One of 11 crystals that contain niobium is wanted whose minimum direct gap is 4.199 eV within 0.100 eV. The minimum direct gap comes from r2SCAN runs in GPAW, one crystal per run. The table gives the known mean atomic mass of every candidate.

| candidate | structure | mean atomic mass (u) |
|---|---|---|
| NbAlPb2O6 | Amm2 | 63.03 |
| Rb3NbO8 | I-42m | 39.78 |
| Ba4NbInO8 | C2/m | 63.22 |
| LuNb2AlO8 | Cm | 42.98 |
| Sr2NbBiO6 | Amm2 | 57.31 |
| Nb2Pd3Se8 | Pbam | 87.45 |
| Ba2NbInO6 | P4/mmm | 57.84 |
| LuNbO4 | P2/c | 55.31 |
| K6NbPSe8 | R3 | 61.89 |
| NbAlO4 | C2/m | 30.65 |
| TaNbS5 | P2_1/m | 62.02 |

Guide for the choice: in earlier results for crystals that contain niobium, the minimum direct gap was mostly smaller where the mean atomic mass was higher.

Starting with Sr2NbBiO6, the minimum direct gap comes out at 3.800 eV.

Too low, so next comes a crystal with a lower mean atomic mass: LuNbO4, at 55.31 u. It gives 4.071 eV.

The value falls short of the target, so the next candidate has a lower mean atomic mass. LuNb2AlO8, at 42.98 u, gives 3.778 eV.

The result for LuNb2AlO8 moved away from the target, against the rule of thumb, so the mean atomic mass is not all that matters. Since that is too low, Rb3NbO8, with a lower mean atomic mass of 39.78 u, is next. Result: 3.535 eV.

Against the rule of thumb, the value for Rb3NbO8 is further from the target. The mean atomic mass is clearly not the whole story. Since that is too low, NbAlO4, with a lower mean atomic mass of 30.65 u, is next. Result: 4.259 eV.

It meets the target 4.199 eV, and the search ends with this crystal.